Which biaxial strain in the (001) plane brings the strain normal to the plane of BiSbTe2Se (Cm) to 1.87 %, within 0.20 %, can be answered with PBE+D3(BJ) calculations in VASP 6.6.1, and that is what was done here. The choice is restricted to -2, -1, +1 and +2 %, since those are the only settings at which runs can be made.

The first run, at +2 %, gives -1.79 %. Because a crystal that is stretched in a plane usually gets thinner across it, a result that is too low points toward -1 %. Running that setting gives 0.95 %. A linear estimate from the last two results points to roughly -2.0 %. Running at -2 %, the nearest setting to that, gives 1.93 %. That falls within the tolerance, so no further runs are needed.